**Matching a required formation energy across crystals that contain niobium**

We sought to identify which of 14 crystals that contain niobium has a formation energy of −2.91 eV/atom, to within 0.10 eV/atom, by calculating the formation energy of one candidate at a time with PBEsol in VASP.

Earlier calculations provide the mean nearest-neighbour distance of each candidate. These are collected in the following table.

| candidate | mean nearest-neighbour distance (Å) |
|---|---|
| NbRuN2 (Pmm2) | 2.123 |
| Ti2NbP2C (P3m1) | 2.323 |
| Hf3Ti2NbN6 (Amm2) | 2.144 |
| HfTiNbVO8 (Cm) | 1.963 |
| BaNb3O6 (R3m) | 2.117 |
| NaLi3ScNbN4 (Pm) | 2.053 |
| Ti2Nb2CoRu3 (Fmmm) | 2.660 |
| Sc5Nb (Pmm2) | 2.904 |
| Nb3Si5Ge4C4 (Pm) | 2.120 |
| Lu3NbO7 (Pnma) | 2.063 |
| Ta2NbWP4 (P3m1) | 2.493 |
| TiNbAl2Cu4 (Pmm2) | 2.624 |
| Zr2Ta5NbSi4 (Cmm2) | 2.622 |
| ScNbGe4 (F222) | 2.670 |

In previous work on crystals that contain niobium, crystals with a larger mean nearest-neighbour distance were found for the most part to have a higher formation energy. This observation informed the order in which candidates were examined.

The first candidate, Ta2NbWP4, gave a formation energy of −0.91 eV/atom. To lower the value, a candidate with a smaller mean nearest-neighbour distance was selected. HfTiNbVO8, with 1.963 Å, gave −2.97 eV/atom. As the value lies within the tolerance, this is the crystal sought, found after two runs.